### Which of the crystals of space group Ima2 that contain sulfur has the wanted volume per atom

We're looking among 13 crystals of space group Ima2 that contain sulfur for one with a volume per atom of 28.9 Å³, give or take 0.5 Å³. Each candidate is calculated with PBEsol in VASP 6.6.1, one after the other.

We start with the mean atomic mass, which is known for all of them.

| candidate | mean atomic mass (u) |
|---|---|
| Lu2SO2 | 82.8 |
| In2TeS | 97.3 |
| Sn2SeS3 | 68.8 |
| CdHgS2 | 94.3 |
| CS2 | 25.4 |
| MgZn2HgSe2S2 | 72.2 |
| NbAgSO2 | 53.0 |
| Ga2TeS | 74.8 |
| Hg2TeS | 140.2 |
| Zn2SeS | 60.4 |
| Pb2TeS | 143.5 |
| GaBSO2 | 28.9 |
| CdHgSeS | 106.0 |

So for crystals of space group Ima2 that contain sulfur, the earlier results suggest a rule: when the mean atomic mass is higher, the volume per atom is mostly larger too. We use that to pick candidates. First we calculate Ga2TeS. The result is 23.4 Å³. The value is below the target, so we move to CdHgSeS, with its higher mean atomic mass of 106.0 u. It gives 26.9 Å³. Since that's too low, we look for a higher mean atomic mass. For Hg2TeS the mean atomic mass is 140.2 u, and the result is 24.5 Å³. The rule of thumb doesn't hold for Hg2TeS: the result got further from the target, so other things matter besides the mean atomic mass. We're under the target, so the next candidate should have a higher mean atomic mass. Pb2TeS has 143.5 u, and it comes out at 28.9 Å³. Since the result is within the tolerance of the target value, this is the crystal we wanted.